Among 12 crystals of space group Pmm2 that contain oxygen, we seek one whose minimum direct gap is 2.000 eV within 0.040 eV, calculating candidates one by one with rev-vdW-DF2 in VASP.

Earlier calculations give the formation energy of each candidate, as listed in the table below.

| candidate | formation energy (eV/atom) |
|---|---|
| MgSn3O4 | -1.6901 |
| NbSn2SbO6 | -1.7772 |
| TaPb2BiO6 | -1.8523 |
| ScTaSn2O6 | -2.5148 |
| LaTaPb2O6 | -2.4160 |
| GeSnO2 | -1.3301 |
| Sr2TaBiO6 | -2.6142 |
| ScTaPb2O6 | -2.5558 |
| VInPb2O6 | -1.8407 |
| WMo3O8 | -2.0794 |
| ZnSnO2 | -1.2818 |
| LaNbPb2O6 | -2.3779 |

The choice is guided by earlier results for crystals of space group Pmm2 that contain oxygen, in which the minimum direct gap is mostly smaller where the formation energy is higher.

For TaPb2BiO6, the first crystal calculated, the minimum direct gap is 1.607 eV. This is too low, so a crystal with a lower formation energy is taken next: WMo3O8, whose formation energy is -2.0794 eV/atom. It gives 1.367 eV. The result for WMo3O8 has moved away from the target, contrary to the rule of thumb, so the formation energy is evidently not all that matters. The search continues nonetheless. The next candidate, Sr2TaBiO6, has a lower formation energy, namely -2.6142 eV/atom, since the last result was too low. Its value is 2.250 eV. Joining the last two results by a straight line suggests a formation energy near -2.4628 eV/atom. Among those left, LaTaPb2O6 (-2.4160 eV/atom) is the nearest and gives 2.013 eV. As the value lies within the tolerance of the target, this crystal is the one sought, found after four runs.